**The biaxial strain in the (001) plane at which SiGe7 (P-4m2) reaches a given volume per atom**

Task: find the biaxial strain in the (001) plane at which SiGe7 (P-4m2) has a volume per atom of 21.598 Å³, within 0.030 Å³. The runs use Tersoff in LAMMPS. We can run the calculation at -2.4, -1.6, -0.8 and 0 % only.

Start at 0 %. The result is 22.271 Å³. The result is too high. Recall that stretching a crystal usually gives it more volume. We therefore try -0.8 % and get 22.044 Å³. A linear estimate from the last two runs gives about -2.37 %. The closest setting we can use is -2.4 %. The result is 21.586 Å³. This is within the tolerance. The search ends.